### Finding a crystal with a given band gap among crystals that contain magnesium

This record follows a search through 10 crystals that contain magnesium for a band gap of 3.8 eV, within 0.2 eV. Each candidate is calculated in turn with LDA, using VASP 6.6.1. The structures used here are not relaxed with the same method. They were relaxed earlier with r2SCAN. The mean atomic mass of each candidate is already known and is listed below.

```json
[
  {"candidate": "MgBe2As2", "structure": "P-3m1", "mean atomic mass (u)": 38.4},
  {"candidate": "BaMgC2O6", "structure": "R-3m", "mean atomic mass (u)": 28.2},
  {"candidate": "MgMoN2", "structure": "P6_3/mmc", "mean atomic mass (u)": 37.1},
  {"candidate": "Mg2SiGeO6", "structure": "R3", "mean atomic mass (u)": 24.5},
  {"candidate": "MgPd4O8", "structure": "R-3m", "mean atomic mass (u)": 44.5},
  {"candidate": "Mg6SeS5", "structure": "P-62m", "mean atomic mass (u)": 32.1},
  {"candidate": "MgSiSnO5", "structure": "Amm2", "mean atomic mass (u)": 31.4},
  {"candidate": "MgPbSeS", "structure": "P4/mmm", "mean atomic mass (u)": 85.6},
  {"candidate": "MgCd2HgTe4", "structure": "Cm", "mean atomic mass (u)": 120.0},
  {"candidate": "Mg2GeSnAs4", "structure": "I-4", "mean atomic mass (u)": 67.5}
]
```

The choice is guided by what earlier results show for crystals that contain magnesium: where the mean atomic mass is higher, the band gap is mostly smaller.

The first candidate is MgCd2HgTe4, whose band gap comes out at 0.4 eV. Since the value falls short of the target, Mg2GeSnAs4 was taken next because of its lower mean atomic mass of 67.5 u. The result is 0.5 eV. Too low. Moving to a lower mean atomic mass, the search takes Mg2SiGeO6, at 24.5 u, which returns 4.8 eV. A straight line through the two latest results meets the target at a mean atomic mass of about 34.5 u, so the next candidate is Mg6SeS5, at 32.1 u. It yields 3.0 eV. The last two results, joined by a straight line, suggest a mean atomic mass of about 28.7 u. Among those left, BaMgC2O6 (28.2 u) is closest. The result is 3.9 eV. This crystal is the one the search was for. It took five runs to find it.